Candidates from a set of 8 point defects in crystals that contain sulfur are calculated in turn, with optPBE-vdW in VASP, until one has a maximum gap near the Fermi level within 0.050 eV of 1.882 eV.

Values of the distance to the site's neighbours from earlier calculations are given below for all candidates.

```json
[
  {"candidate": "In2S3", "crystal structure": "R-3c", "defect": "6.25% Y", "mean distance to neighbours (Å)": 2.73},
  {"candidate": "CuIrGeS4", "crystal structure": "Imma", "defect": "Al-doped, cell of 28 atoms", "mean distance to neighbours (Å)": 2.42},
  {"candidate": "Mo4Se7S", "crystal structure": "R3m", "defect": "As-doped, cell of 24 atoms", "mean distance to neighbours (Å)": 2.55},
  {"candidate": "MgCu2SiS4", "crystal structure": "Pmn2_1", "defect": "B-doped, cell of 32 atoms", "mean distance to neighbours (Å)": 1.96},
  {"candidate": "CuBS2", "crystal structure": "I-42d", "defect": "Zn-doped, cell of 40 atoms", "mean distance to neighbours (Å)": 2.35},
  {"candidate": "SiS2", "crystal structure": "CdI2 type", "defect": "Nb-doped, cell of 27 atoms", "mean distance to neighbours (Å)": 2.48},
  {"candidate": "Hf2PtS6", "crystal structure": "P-3m1", "defect": "P-doped, cell of 36 atoms", "mean distance to neighbours (Å)": 2.57},
  {"candidate": "GeS2", "crystal structure": "P4_2/nmc", "defect": "Se-doped, cell of 24 atoms", "mean distance to neighbours (Å)": 2.40}
]
```

Earlier results for point defects in crystals that contain sulfur show that those with a larger distance to the site's neighbours mostly have a smaller maximum gap near the Fermi level. This guides the choice. For the first candidate, As-doped Mo4Se7S, the calculated maximum gap near the Fermi level is 0.562 eV. A value below the target calls for a smaller distance to the site's neighbours. The choice is B-doped MgCu2SiS4, whose distance to the site's neighbours is 1.96 Å, and its result is 1.863 eV. This crystal is the one sought, and the search ends.